### Finding the biaxial strain in the (001) plane at which NbNO (I4_1md) reaches a target volume per atom

At which biaxial strain in the (001) plane does the volume per atom of NbNO (I4_1md) reach 13.02 Å³, within 0.02 Å³? We answer this with PBEsol calculations in GPAW. In this exercise, calculations are limited to -1.5, 0, +1.5 and +3 %.

At 0 %, the first calculation gives 12.92 Å³.

We move to +1.5 %, since the value so far is too low and stretching a crystal usually gives it more volume. This run gives 13.03 Å³.

The result is within the tolerance, and the search is finished after two runs.